Goal: a maximum atomic spin moment of 3.72 μB, within 0.10 μB, among 11 crystals that contain rhodium. Method PBE, program FLEUR, one crystal per run. Before the runs, all structures had been relaxed with PBEsol.

From earlier calculations, density of states near the Fermi level is already available for each candidate:

| candidate | structure | DOS within 0.2 eV of the Fermi level (states/eV per atom) |
|---|---|---|
| CuRh | CsCl type | 1.322 |
| Co3Rh3Ru2 | P3m1 | 1.224 |
| Fe2CoRh | Heusler | 0.890 |
| CoNi2Rh | Heusler | 1.667 |
| Co2NiRh | R-3m | 1.308 |
| CoRhRu | I4mm | 1.287 |
| TiMnRh2 | Heusler | 0.332 |
| MnRh2Sn | Heusler | 0.486 |
| Co2RhRu | R-3m | 1.375 |
| Co2Rh3Ru | C2/m | 1.431 |
| Co2RhRu | Cmmm | 1.335 |

Guide for the search: in earlier results for crystals that contain rhodium, maximum atomic spin moment mostly falls as density of states near the Fermi level rises, a higher density of states near the Fermi level going with a smaller maximum atomic spin moment.

The first candidate, Co2Rh3Ru, gives 1.26 μB. This is too low, so the next candidate has a lower density of states near the Fermi level: MnRh2Sn, with 0.486 states/eV per atom. It gives 3.74 μB. That meets the target of 3.72 μB, so this crystal is the one looked for. Stopped after two runs.